Finding the strain along [1-100] under uniaxial stress that gives Ti5Ge3 (P6_3/mcm) a target density

Problem: find the strain along [1-100] under uniaxial stress for which the density of Ti5Ge3 (P6_3/mcm) is 6.084 g/cm³, within 0.004 g/cm³. Method: calculations with PBEsol, carried out in the unnamed code. Keep in mind that the crystal can be computed at -3, -2, -1 and 0 % only.

We start at 0 %. The result is 6.059 g/cm³. The value so far is too low. Since stretching a crystal usually lowers its density, the next setting to try is −2 %, which gives 6.114 g/cm³. A linear estimate based on the last two runs gives about −0.9 %. Running at the nearest setting, −1 %, yields 6.087 g/cm³. The search is therefore complete after three runs, with the result within the tolerance.